For 14 crystals that contain gallium, the question is which one has a bulk modulus of 193 GPa, give or take 6 GPa. The bulk modulus of each candidate is calculated in turn with PBEsol in the unnamed code. For each candidate, the mean nearest-neighbour distance is already known from earlier calculations:

| candidate | structure | mean nearest-neighbour distance (Å) |
|---|---|---|
| Ga3AlN4 | Pm | 1.92 |
| Al2GaInB2Sb6 | C2 | 2.51 |
| GaInO3 | P6_3/mmc | 1.99 |
| AlGaInSb3 | P6_3mc | 2.69 |
| Ga3In2AsN4 | P1 | 2.05 |
| GaTe | I4/mcm | 2.81 |
| Sc3GaN4 | R-3m | 2.20 |
| Ga3AlAs4 | Pm-3m | 2.65 |
| AlGaS3 | R-3 | 2.37 |
| Sc4GaPt3 | R-3m | 2.79 |
| Ga5InP6 | Cm | 2.36 |
| Al3GaInN5 | R3m | 1.92 |
| MgGa3Pt | I4mm | 2.58 |
| Ga2SiS | I-42d | 2.39 |

Earlier results for crystals that contain gallium show that those with a larger mean nearest-neighbour distance mostly have a lower bulk modulus. This guides the choice of candidates. A first calculation for GaTe yields a bulk modulus of 32 GPa. Too low. The search turns to Ga3AlN4, whose mean nearest-neighbour distance of 1.92 Å is smaller, and finds 192 GPa. Here the search is complete. This is the crystal that matches 193 GPa.